### Locating a target ionisation energy among films that contain oxygen

Which of 11 films that contain oxygen reaches an ionisation energy of 7.1 eV, within 0.2 eV? Each candidate is calculated in turn with r2SCAN+rVV10 in the unnamed plane-wave code. The band gap of each candidate, known from earlier calculations, is listed below.

```
candidate       crystal structure    film  band gap (eV)
Ba2YNbO6(110)               Fm-3m  12.0 Å            2.8
ZrO2(100)                  Pca2_1  13.3 Å            4.0
PbO2(010)                    Pbcn   8.9 Å            0.6
LiNbO3(0001)                  R-3   9.5 Å            4.5
Sr2FeO3(010)                 Immm   7.6 Å            0.4
Ca4As2O(100)               I4/mmm   9.0 Å            0.9
MgZn3O4(11-20)               P3m1   4.9 Å            2.3
Y2Si2O7(110)                 C2/m  16.1 Å            4.8
Ca2PtO4(100)                 Pbam  11.4 Å            0.6
Sr3SiO(100)                  Pnma   7.1 Å            0.3
MgTiO3(0001)                  R-3   4.6 Å            3.9
```

Among films that contain oxygen, a larger band gap has mostly come with a higher ionisation energy in earlier results, which guides the selection. First, MgZn3O4(11-20) is calculated, giving 5.9 eV. Since the result is too low, Ba2YNbO6(110) is taken next, with its larger band gap of 2.8 eV. It gives 5.4 eV. For Ba2YNbO6(110), the result departs from the target despite the rule of thumb. The band gap is evidently not the only factor, and the search proceeds. Since the result is too low, LiNbO3(0001) is taken next, with its larger band gap of 4.5 eV. It gives 7.0 eV. This is the crystal in question, and no further candidates need be examined.